The search covers 11 crystals of space group Pmmn, with the goal of a formation energy of −1.612 eV/atom to within 0.100 eV/atom. Candidates are calculated one by one with PBE+U as implemented in VASP. The table lists each candidate together with its mean atomic mass, which is already known.

```
candidate   mean atomic mass (u)
GdNi3Sn6                     105
Rb2VF7                        35
SrNi2O3                       42
GdGaIn5Pt3                   139
EuCrBC                        57
V4Tl3O8                       63
CsRbCr2F8                     40
NaCrCoO4                      28
Eu6Si5C2                      83
BaTi2Cr2O9                    34
ZnCdFe4O8                     38
```

In earlier results for crystals of space group Pmmn, those with a higher mean atomic mass mostly had a higher formation energy. The search relies on this trend when choosing candidates. The first calculation is made for EuCrBC and yields 0.173 eV/atom. This is too high, so the next candidate should have a lower mean atomic mass: NaCrCoO4, with 28 u. It gives −1.805 eV/atom. A straight line through the last two results places the target at a mean atomic mass of about 31 u. Of the remaining candidates, BaTi2Cr2O9 comes nearest, with 34 u, and it gives −2.846 eV/atom. Contrary to the rule of thumb, BaTi2Cr2O9 gives a value further from the target. This shows that the mean atomic mass does not decide the outcome alone, and the search goes on. Because the last result is too low, the search moves to a crystal with a higher mean atomic mass, namely SrNi2O3 (42 u). The result is −1.640 eV/atom. This is close enough to the target of −1.612 eV/atom, and the search among the crystals ends here.